### Notes on thickness of a film with (001) faces and the target band gap of Ga2O3 (C2/m)

The band gap of Ga2O3 (C2/m) should come to 1.227 eV (tolerance 0.003 eV). The thickness of a film with (001) faces is varied, and each setting is calculated with rev-vdW-DF2 in CP2K. Relaxation of the structures was done separately, with LDA, before the runs listed here. We can set up runs at 5.6, 11.2, 16.8 and 22.3 Å and at no other setting.

At 11.2 Å the result is 1.262 eV. With the value above target, the next run goes to 5.6 Å to see the trend. It gives 1.534 eV. The result moved the wrong way. At 16.8 Å, on the other side, it is 1.234 eV. Right direction, too short a step. The next run at 22.3 Å gives 1.227 eV. This meets the target of 1.227 eV. Search ends.